Which strain along [001] under uniaxial stress gives TaNbN2 (Cm) a volume per atom of 11.33 Å³, within 0.01 Å³? We find out by calculation with PBEsol in SIESTA 5.4.2. Runs are available only at -1.2, 0, +1.2 and +2.4 %.

The first run, at 0 %, gives 11.26 Å³. At this point the value is too low. A known fact helps here: stretching a crystal usually gives it more volume. It points the search toward +2.4 %. The value for +2.4 % is 11.39 Å³. Fitting a straight line to the last two runs gives about +1.3 %. So the next run is at +1.2 %. It gives 11.33 Å³. The target was 11.33 Å³. This result lies within the tolerance, so we stop after three runs.